Here is our question. At which pressure does the lattice parameter a of FePd2Pt (Heusler) reach 6.0584 Å, within 0.0030 Å? We answer it with PBEsol calculations in VASP. Only the following settings can be chosen for a run: 0, 2, 4, 6 and 8 GPa.

The first run is at 0 GPa. It gives 6.1204 Å. The current value is too high. Here the physics helps, since pressure usually shortens the lattice parameters. The next setting is therefore 4 GPa. It gives 6.0828 Å.

The last two runs define a straight line. That line hits the target near 6.6 GPa. We run at 6 GPa, the nearest setting, and obtain 6.0653 Å. We moved in the right direction, but not far enough. The next run is further on, at 8 GPa. It gives 6.0485 Å. The settings 6 GPa and 8 GPa are neighbours. The target of 6.0584 Å lies between their results. Neither result is within the tolerance, though. The closer one is 6 GPa, with 6.0653 Å. A straight line between the two results reaches the target at about 6.8 GPa.